For VAlFe2 (Heusler), the aim is an in-plane stress of −5.330 GPa, within 0.500 GPa. The question is what biaxial strain in the (001) plane gets there, and LDA calculations in CP2K answer it. The search is confined to -1, -0.5, +0.5 and +1 %, as these are the only settings at which runs can be made.

To begin with, a calculation at −0.5 % yields −2.674 GPa.

It is well established that more stretching needs more tensile stress. Given that the current value is too high, −1 % is the natural next choice, and it yields −5.429 GPa.

With that, the target of −5.330 GPa is met within the tolerance after two runs.